To find the pressure at which SiCO4 (C222_1) has a lattice parameter a of 6.07 Å (within 0.02 Å), I did a series of SevenNet-l3i5 runs with SevenNet. The calculations can only be run at 0, 5, 10 and 15 GPa.

To begin with I did a run at 0 GPa and got 6.38 Å. So far the value had come out too high. As pressure usually shortens the lattice parameters, the sensible next step was 5 GPa, and that run gave 6.20 Å. Going by a straight line through the two most recent runs, the target should lie near 8.6 GPa. I used the nearest available setting, 10 GPa, which gave 6.08 Å. That falls within the tolerance, so no further runs were needed.